### Which of the point defects in crystals that contain beryllium has the change in volume per atom I want?

Among 10 point defects in crystals that contain beryllium, I looked for a change in volume per atom of 3.2 % to within 0.1 %, calculating one candidate at a time with MACE-MPA-0+D3(BJ) in MACE 0.3.16. Before choosing, it helps to look at the distance to the site's neighbours of the candidates, which earlier calculations have already supplied. The table below gathers them.

```
candidate  crystal structure                      defect  mean distance to neighbours (Å)
BeO                 P4_2/mnm  Br-doped, cell of 64 atoms                           2.0911
ZnBeO2                  P3m1  Cd-doped, cell of 36 atoms                           2.1191
BeBr2                   Ibam                       5% Se                           2.1539
Be3CdO4                   Pm  In-doped, cell of 32 atoms                           2.1227
K2Be2AsP               P-6m2  Te-doped, cell of 24 atoms                           2.3521
ZnBe3SeO3                 Pm  Cu-doped, cell of 32 atoms                           2.1480
BeCdGe2P4                I-4  Sn-doped, cell of 40 atoms                           2.5322
KBe2BO3F2                R32  Ge-doped, cell of 36 atoms                           1.8088
BeCdSeS                  R3m  Sb-doped, cell of 28 atoms                           2.3634
Be4TeO7                F-43m   P-doped, cell of 48 atoms                           1.9256
```

To pick the next candidate, I leaned on a pattern seen in earlier results for point defects in crystals that contain beryllium: where the distance to the site's neighbours is larger, the change in volume per atom is mostly smaller. I started with Ge-doped KBe2BO3F2, which gives 4.3 %. The value is too high, so the next candidate has a larger distance to the site's neighbours: P-doped Be4TeO7, at 1.9256 Å, giving 3.7 %. By a straight line through the last two points, the target should lie at a distance to the site's neighbours near 2.0229 Å. I chose Br-doped BeO (2.0911 Å) and got 3.1 %. So this is the crystal the search was meant to find.